For Si2GeSn3N8 (Cm), we want to find the pressure at which the minimum direct gap comes to 1.30 eV, within 0.02 eV. We answer this with calculations using PBEsol in the unnamed code. Only the following settings are open to us for calculations: 0, 2.5, 5 and 10 GPa. Any answer must come from one of these.

To start, we run the calculation at 0 GPa. It gives 1.13 eV. A value that is too low at an extreme setting narrows the search a good deal: only the settings on one side are left. Following this, we move on to 2.5 GPa. The calculation gives 1.20 eV. A straight line through the last two runs reaches the target at about 6.1 GPa. The nearest setting available is 5 GPa, and it gives 1.26 eV. We are closer now, though not yet there. Continuing the same way to 10 GPa gives 1.36 eV. Between 5 GPa and 10 GPa there is no further setting to try, and the target of 1.30 eV falls between their results. Since neither lies within the tolerance, no setting matches. Of the two, 5 GPa comes closest, giving 1.26 eV. Joining the two results by a straight line, we would reach the target at about 7.0 GPa.